For Al2Ru (I4/mmm), the aim was to find the pressure at which the volume per atom reaches 12.816 Å³, to within 0.060 Å³. The calculations were made with LDA in VASP. The calculations can only be carried out at 0, 5, 10, 15 and 20 GPa, so the answer is limited to these settings.

At 0 GPa, the first calculation gave 13.431 Å³.

With the result too high, I relied on the fact that pressure lowers the volume per atom. That points towards 10 GPa, which gave 12.801 Å³. As this is within the tolerance, no further runs were needed. The search took two runs in total.